# Finding the isotropic strain that gives CdS (wurtzite) a chosen shortest interatomic distance

We want to find the isotropic strain at which CdS (wurtzite) has a shortest interatomic distance of 2.417 Å, give or take 0.004 Å. To get there we run LDA calculations in the unnamed plane-wave code. The settings we can run are -3, -2.4, -1.8, -1.2, -0.6 and 0 %, and those are the only ones available to us.

At 0 %, our first calculation comes out at 2.491 Å. The result is too high. It helps to recall that stretching the lattice lengthens the bonds. Following that, we try -1.8 %, which gives 2.447 Å. The linear estimate from the last two runs is about -3.03 %. We take -3 %, the nearest setting we have, which gives 2.417 Å. That falls within the tolerance, so we are done.